We want to find the share of Au replaced by Rh at which Au (fcc) has a Debye temperature of 275 K, give or take 30 K. The runs use PBEsol in Quantum ESPRESSO 7.5. The choice is limited to 0, 25, 75 and 100 %. Runs at other settings are not possible.

The first run, at 100 %, gives 516 K. Because the first run already sat at the end of the range and came out too high, every remaining setting lies on one side of it. We therefore continued with 75 % and obtained 357 K. The result moved toward the target without reaching it. Going further, to 25 %, gives 183 K. Between the neighbouring settings 25 % and 75 % the result crosses the target of 275 K, but neither run is within the tolerance. We therefore report the closer one, 75 %, with 357 K. A straight line through the two results suggests the target lies at about 51 %.